The task: among 9 crystals that contain selenium, find one with a band gap of 0.739 eV, within 0.080 eV. Each candidate takes an mBJ calculation in VASP, run one after another. All structures had first been relaxed with a separate method, PBEsol.

Here are the candidates with their known mean atomic mass:

| candidate | structure | mean atomic mass (u) |
|---|---|---|
| CdCu4HgSi2Se8 | Pm | 78.45 |
| HgPb3Te3Se | Amm2 | 160.50 |
| MgZn2TeSe2 | P3m1 | 73.43 |
| Hg2TeSe | P-4m2 | 151.94 |
| NaAuSe | P4/nmm | 99.64 |
| Fe2TeSeS2 | Pm | 63.73 |
| GeSb2Se4 | I-4m2 | 90.29 |
| MgZnSe2 | P-4m2 | 61.91 |
| In3Ag5Se4 | Cm | 99.97 |

Earlier results for crystals that contain selenium show that those with a higher mean atomic mass mostly have a smaller band gap. We use this to guide the choice. The first candidate is Hg2TeSe, with a band gap of 0.000 eV. The result is below the target, so we move to a lower mean atomic mass. The crystal In3Ag5Se4, at 99.97 u, gives 0.000 eV. Too low. We pick a crystal with a lower mean atomic mass, CdCu4HgSi2Se8 (78.45 u), and get 0.797 eV. That is close enough to the target of 0.739 eV, so this crystal is the answer.